## Crystals that contain indium: screening for a target band gap

Our aim is a crystal with a band gap of 1.15 eV, within 0.04 eV, among 10 crystals that contain indium. We calculate candidates one after the other with r2SCAN+D3(BJ) in GPAW. The following table collects the formation energy of the candidates from earlier calculations.

```
candidate            formation energy (eV/atom)
GaInSe2 (R3m)                           −0.6530
GaIn7Te4Se4 (Pm)                        −0.5298
Ga7InSe7S (P3m1)                        −0.6881
In4Bi2Te8Se (Cm)                        −0.3562
In2BiAs (P4mm)                          −0.0274
GaIn3Se2S2 (P3m1)                       −0.7106
GaIn3TeSe3 (Pm)                         −0.5866
InB3As2N2 (Imm2)                         0.2735
Al5Ga2InTe3Se5 (Pm)                     −0.6149
Ga2In2Se3S (Cm)                         −0.6865
```

Earlier results for crystals that contain indium show that those with a higher formation energy mostly have a smaller band gap, and this guides the choice.

The search begins with GaIn3TeSe3. Its band gap is 0.67 eV.

Too low. We therefore turn to Ga7InSe7S, whose formation energy is lower at −0.6881 eV/atom, and obtain 1.36 eV.

By linear estimate from the last two results, the target lies near a formation energy of −0.6572 eV/atom. The closest remaining candidate, GaInSe2 at −0.6530 eV/atom, gives 0.91 eV.

To bring the value up, we take Ga2In2Se3S, a crystal with a lower formation energy of −0.6865 eV/atom. The result is 1.12 eV.

The result identifies this crystal as the one sought, which completes the search.